Using PBEsol in VASP, runs on Ta4Co7Cu (C2/m) are made at several values of biaxial strain in the (100) plane until the density comes to 13.31 g/cm³, within 0.02 g/cm³. No settings other than -1, -0.5, 0, +0.5 and +1 % could be computed in this series.

At -0.5 %, the result was 13.58 g/cm³.
It is known that stretching a crystal usually lowers its density. As the present value is too high, the search moved to 0 %, which gave 13.49 g/cm³.
The last two results, joined by a straight line, indicate roughly +1.00 %. At +1 %, the closest setting, the result was 13.32 g/cm³.
This result falls within the accepted tolerance around the target of 13.31 g/cm³. No further setting was tested.

The table below records each of these runs in the sequence in which it was performed.

| strain (%) | density (g/cm³) |
|---|---|
| -0.5 | 13.58 |
| 0 | 13.49 |
| 1 | 13.32 |